We want to know at which biaxial strain in the (001) plane the mean nearest-neighbour distance of TaCrN2 (P4/mmm) reaches 2.092 Å, within 0.002 Å. We answer this with optB86b-vdW calculations in VASP. Runs are available at 0, +1.5, +3 and +4.5 % and at no other settings.

A first calculation at 0 % returns 2.124 Å. With the first run at a limit of the range and its value too high, the remaining choices all lie on one side. The run at +1.5 % yields 2.113 Å. From the last two results, a linear estimate places the target at roughly +4.4 %. The run at +4.5 %, the nearest available setting, yields 2.092 Å. The result is close enough to the target of 2.092 Å, and no further runs are needed.